We are looking for a formation energy of −0.154 eV/atom, within 0.020 eV/atom, among 13 crystals of space group Cm that contain phosphorus. The formation energy is calculated for one crystal at a time, with PBEsol in VASP. For each candidate, the volume per atom is known from earlier calculations and is shown in the table.

| candidate | volume per atom (Å³) |
|---|---|
| BaMoAsPO8 | 14.6 |
| Al2InAsP2 | 22.8 |
| Al3Ga2In3P3N5 | 15.6 |
| AlIn2BP4 | 20.3 |
| GaIn2P3 | 23.5 |
| AlIn4As3P2 | 25.9 |
| AlGa2In3P6 | 22.7 |
| In6As5P | 27.8 |
| Ga3BiSbP | 26.3 |
| MoAsP | 15.5 |
| MgZn2Si2GeP6 | 20.0 |
| InSbP2 | 23.6 |
| Al3GaP4 | 20.4 |

This trend holds for crystals of space group Cm that contain phosphorus in earlier results: a larger volume per atom mostly comes with a higher formation energy. It helps us decide which candidate to try.

First up is AlIn2BP4, with a result of −0.102 eV/atom.

Too high a result points to a smaller volume per atom, and MgZn2Si2GeP6, at 20.0 Å³, is calculated next, yielding −0.161 eV/atom.

So this crystal is the one we were looking for.